At which pressure does the lattice parameter c of Al2In4As3N3 (P3m1) reach 18.722 Å, within 0.010 Å? Calculations with r2SCAN in VASP answer this. Each candidate setting must come from this list: 0, 1.5, 3 and 6 GPa.

Starting at 0 GPa, we get 18.956 Å.

The current value is too high. It is known that pressure usually shortens the lattice parameters, so the search shifts to 1.5 GPa and finds 18.890 Å.

Drawing a straight line through the two latest points puts the target near 5.3 GPa. At 6 GPa, the nearest setting we can use, the value is 18.723 Å.

This result lies close enough to the target of 18.722 Å, and the search ends after three runs.